Calculations with PBEsol, performed with VASP, are used to establish at which biaxial strain in the (100) plane the density of Bi2TeO2 (I4/mmm) comes to 9.47 g/cm³ within 0.01 g/cm³. The settings open to calculation are restricted to 0, +0.8, +1.6 and +2.4 %.

A first calculation is made at 0 %, giving 9.65 g/cm³.

Because the current result is too high and stretching a crystal usually lowers its density, the search proceeds to +0.8 %. The value found there is 9.56 g/cm³.

If the last two runs are joined by a straight line, the target is reached at about +1.60 %. The nearest setting that can be used is +1.6 %, where the value is 9.48 g/cm³.

The deviation from the target of 9.47 g/cm³ is within the tolerance, so the search stops here, after three runs in all.